One candidate at a time, the volume per atom of 14 crystals of space group R-3m is calculated with SevenNet-l3i5 in SevenNet until one comes to 9.783 Å³, within 0.900 Å³. The mean atomic mass of each candidate is already known and is listed below.

| candidate | mean atomic mass (u) |
|---|---|
| Li2AgGe | 48.6 |
| Eu2TeSe | 127.6 |
| NiIr | 125.5 |
| AgPt | 151.5 |
| CsLuSe2 | 116.5 |
| Y2C | 63.3 |
| MnCdO2 | 49.8 |
| Li4In2SnPb | 72.9 |
| CoRuSi4 | 45.4 |
| MgZn3Si4N8 | 27.8 |
| Hf5SiN8 | 73.8 |
| TiPbN2 | 70.8 |
| Ti5Al2C3 | 32.9 |
| LiBiO2 | 62.0 |

Trend from earlier results, limited to crystals of space group R-3m: higher mean atomic mass, mostly larger volume per atom. Candidates are picked accordingly.

First calculated: LiBiO2, at 13.759 Å³.

The value is above the target, so Ti5Al2C3 comes next. Its mean atomic mass, 32.9 u, is lower, and its result is 13.288 Å³.

Too high. The next choice is MgZn3Si4N8, whose mean atomic mass is lower at 27.8 u. It yields 8.817 Å³.

The search stops here with no match. For the mean atomic mass, the results so far and the search rule give a range of 27.8 u to 32.9 u, which contains no untried candidate. In total, three runs were made, and the closest was MgZn3Si4N8 with 8.817 Å³.